InCuTe2 (R3m): determination of the biaxial strain in the (0001) plane that yields a target in-plane stress

The target is an in-plane stress of 1.364 GPa for InCuTe2 (R3m), with an accepted deviation of 0.100 GPa. The required biaxial strain in the (0001) plane is found from a series of PBEsol calculations in CP2K 2026.2. The available settings are limited to -1.6, -0.8, +0.8 and +1.6 %, and no runs are possible at other values.

At +0.8 %, a value of 0.697 GPa is obtained in the first run. The next setting is +1.6 %, since the value so far is too low and more stretching needs more tensile stress. The run with +1.6 % returns 1.408 GPa. The target is thereby met within the tolerance, so no further runs are made.